Searching crystals of three elements for a chosen density

The question here is which of 13 crystals of three elements has a density of 7.1 g/cm³, within 0.4 g/cm³. The density is calculated one candidate at a time with LDA in VASP.

The table below lists the known mean atomic mass for each of the candidates.

```
candidate,structure,mean atomic mass (u)
Hf3GeO8,Immm,61.3
AlCuPt2,I4/mmm,120.2
Li2AgSb,Heusler,60.9
ZnCoO2,P3m1,39.1
OsSbSe,P2_1/c,130.3
Ti3AgS3,P6_3/mmc,49.7
Ga2IrRu,P4/mmm,108.2
MgMn2S4,spinel,37.5
YTaO4,P-4m2,55.6
RbLiO,P6_3/mmc,36.1
CaAgAs,P6_3/mmc,74.3
MgCuO2,P-6m2,30.0
GaInN2,P3m1,53.1
```

The choice of candidates was guided by a trend seen in earlier results for crystals of three elements: those with a higher mean atomic mass mostly have a higher density.

The first candidate is YTaO4, and its density comes out as 8.4 g/cm³. The value is too high. The next choice is therefore ZnCoO2, which has a lower mean atomic mass of 39.1 u, and its result is 5.9 g/cm³. A straight line through the two latest results points to a mean atomic mass near 47.0 u. The remaining candidate closest to this is Ti3AgS3 (49.7 u). The calculation yields 4.6 g/cm³. The result for Ti3AgS3 does not follow the rule of thumb and lies further from the target. This means that other things besides the mean atomic mass play a part, and the search goes on. Since the result is below the target, a crystal with a higher mean atomic mass is chosen next. This is GaInN2, whose mean atomic mass is 53.1 u, and it gives 6.8 g/cm³. The result is within the tolerance, which means this crystal is the answer, found after four runs.